Goal: among 13 films that contain tin, find one whose ionisation energy is 9.9 eV within 0.2 eV. Calculations use r2SCAN in VASP 6.6.1, one crystal at a time. Before the calculations, the structures were relaxed with PBE. For each candidate, the band gap is known from earlier calculations:

| candidate | crystal structure | film | band gap (eV) |
|---|---|---|---|
| Sn2SeS(100) | Pmn2_1 | 8.2 Å | 1.2 |
| Mg2Sn(111) | – | 12 Å, Mg at the surface | 0.4 |
| Sn2Sb2Se5(010) | Cm | 8.9 Å | 0.2 |
| Zr2SiSnO8(100) | I-4m2 | 10.2 Å | 3.1 |
| GeSn(0001) | R-3m | 7.2 Å, H-capped | 0.2 |
| SnO2(100) | Pbcn | 9.6 Å | 1.4 |
| Ge2SnTe3(010) | Cm | 8.6 Å | 0.8 |
| Si2GeSnC2(100) | I-4m2 | 3.5 Å | 0.3 |
| SnPb2SeS2(010) | Cm | 4.3 Å | 1.7 |
| TiSnS4(110) | Imma | 7.6 Å | 0.8 |
| CdSnO3(100) | C2/m | 17.4 Å | 1.1 |
| Si5SnC2(010) | Cm | 3.6 Å | 1.0 |
| BaSnF6(11-20) | R-3 | 7.6 Å | 6.1 |

For films that contain tin, those with a larger band gap mostly have a higher ionisation energy. We use this to choose the next candidate.

First candidate: SnO2(100), with 8.3 eV. The value is below the target. We move to a larger band gap and try Zr2SiSnO8(100) (3.1 eV), which gives 7.2 eV. Zr2SiSnO8(100) does not follow the rule of thumb and lands further off. The band gap is not the whole story. We go on. Since the result is too low, the next candidate has a larger band gap: BaSnF6(11-20), at 6.1 eV, giving 9.9 eV. BaSnF6(11-20) meets the target with 9.9 eV. The search took three runs.